### A wanted volume per atom for Os (hcp), reached by changing the pressure

Search over pressure for Os (hcp). Target volume per atom: 14.231 Å³ within 0.010 Å³. Each run is a PBE calculation in VASP. The available settings are 0, 2, 4 and 6 GPa. No others can be run.

The search starts at 4 GPa, which gives 14.136 Å³. The value so far is too low. It is known that pressure lowers the volume per atom. So the next setting is 2 GPa. It gives 14.204 Å³.

The last step went the right way but not far enough. The next run is at 0 GPa. It gives 14.273 Å³. 0 GPa and 2 GPa are adjacent settings. Their results bracket the target of 14.231 Å³. Neither lies within the tolerance. The nearer one is 2 GPa, giving 14.204 Å³. The target would be reached at about 1.2 GPa on a straight line between them.